## Tuning the density of Ta2CrC3 (Immm) through the biaxial strain in the (001) plane

To see where the density of Ta2CrC3 (Immm) comes to 12.13 g/cm³ within 0.03 g/cm³, I varied the biaxial strain in the (001) plane and calculated each case with MACE-MPA-0 in MACE 0.3.16. I can't choose the setting freely. The runs can be done at -2, -1, 0, +1 and +2 % and at no other values.

At 0 %, the first result was 12.01 g/cm³.

The last result was too low, and since stretching a crystal usually lowers its density, -1 % was the sensible next setting. That run gave 12.15 g/cm³.

That falls within the tolerance, so I did not need further runs. It took two runs in all.

From an interpolation between the runs, I'd put the point of exactly 12.13 g/cm³ at roughly -0.86 %.